Calculations with PBEsol in VASP 6.6.1 are run on 12 crystals that contain scandium in turn. The aim is a mean nearest-neighbour distance of 2.293 Å. The tolerance is 0.040 Å. The table below gives the known mean atomic mass of each candidate.

\begin{tabular}{lrr}
\hline
candidate & structure & mean atomic mass (u) \\
\hline
ScNi3B2 & P6/mmm & 40.44 \\
LiScTaS4 & P2/m & 51.58 \\
ScRh3 & Cu3Au type & 88.42 \\
ScInN2 & Pmmm & 46.95 \\
YScTaNbO8 & P2 & 44.64 \\
ScGaCu2O4 & P-6m2 & 38.22 \\
ScPO4 & Cmmm & 23.32 \\
Sc8Te3Se5 & Imm2 & 71.08 \\
YScB4N6 & Cm & 21.76 \\
YScTi2O7 & C2 & 31.05 \\
Li4ScNbN4 & P2/m & 22.16 \\
Y2Sc2InN5 & R3m & 45.26 \\
\hline
\end{tabular}

Earlier results cover crystals that contain scandium. They show that a higher mean atomic mass mostly comes with a larger mean nearest-neighbour distance. The workflow uses this to pick candidates.

The first candidate is ScPO4. Its mean nearest-neighbour distance comes out as 1.764 Å. Since the value is too low, the next crystal needs a higher mean atomic mass. LiScTaS4 has a mean atomic mass of 51.58 u. Its calculated value is 2.479 Å. A straight line through the last two results puts the target at a mean atomic mass of about 44.23 u. Among the remaining candidates, YScTaNbO8 comes nearest, at 44.64 u. It gives 1.959 Å. Fitting a straight line to the last two results gives a mean atomic mass of about 49.10 u. Of the candidates left, ScInN2 is closest, with 46.95 u. It yields 2.254 Å. This crystal is the one that was looked for. The search ends here.